# Determination of the biaxial strain in the (110) plane required for a target density in BaCaTi2O6 (Fm-3m)

The biaxial strain in the (110) plane at which the density of BaCaTi2O6 (Fm-3m) reaches 5.05 g/cm³, within 0.01 g/cm³, was determined from PET-OMAD-S calculations performed with UPET 0.3.1. Only the settings 0, +1, +2 and +3 % could be sampled in the calculations.

At +3 %, a value of 4.91 g/cm³ was obtained. The value obtained so far was too low. Since stretching a crystal usually lowers its density, the search moved to +1 %, which gave 5.05 g/cm³. Agreement within the tolerance was thereby reached after two runs, and the search was ended.